This search looks for the biaxial strain in the (100) plane that gives Li2Ag2Sn2Sb3As (Fmm2) a volume per atom of 26.959 Å³, to within 0.030 Å³. Each run is a PET-OMat-S calculation in UPET. Calculations are available only at -2.4, -1.6, -0.8 and 0 %.

The first run is made at 0 %. The result is 27.180 Å³. The last result was too high. In general, stretching a crystal usually gives it more volume. This led to -1.6 % as the next setting, with a result of 26.741 Å³. By a linear estimate, the target lies at about -0.81 %. The run is made at -0.8 %, the nearest possible setting. It yields 26.958 Å³. The result lies within the tolerance. No further runs were needed.